## Volume per atom of Zr3HfO8 (Cmmm) as a function of pressure

Calculations with PET-MAD-S 1.6 in UPET were used to find the pressure that brings the volume per atom of Zr3HfO8 (Cmmm) to 10.642 Å³ within 0.010 Å³. The computed settings are restricted to 0, 2, 4 and 6 GPa.

A first run was made at 0 GPa. It gives 10.890 Å³. Because pressure lowers the volume per atom and the present value is too high, setting 2 GPa was taken next. It gave 10.806 Å³. A straight line through the last two runs reaches the target at about 5.9 GPa. The nearest available setting is 6 GPa, which gives 10.645 Å³. The deviation from the target of 10.642 Å³ is within the tolerance, and the search ends after three runs.